Runs with HSE06+D3(BJ) in the unnamed code search for the biaxial strain in the (010) plane that brings the band gap of La2TaSbO8 (Cm) to 4.79 eV, within 0.01 eV. Structures come from an earlier relaxation with PBEsol. At -1, 0, +1 and +2 % a run is possible, and at no other setting.

A first calculation at 0 % returns 4.86 eV. The value exceeds the target. To find the direction, a second run is made at +1 %. Result: 4.78 eV. This lies within the tolerance. Done in two runs. Exactly 4.79 eV lies at about +0.88 %, interpolating between runs.